Search over share of Pb replaced by Sn for a chosen lattice parameter a of PbO2 (rutile)

I want to know at which share of Pb replaced by Sn the lattice parameter a of PbO2 (rutile) reaches 4.83 Å, within 0.01 Å. I answer this with PET-OMAD-S calculations in UPET. The available runs cover 0, 25, 75 and 100 % and nothing in between.

At 25 % the result is 4.95 Å. Since the result is too high and one point gives no direction, I add a run at 75 %. It gives 4.83 Å. This result meets the target within the tolerance, and two runs were enough.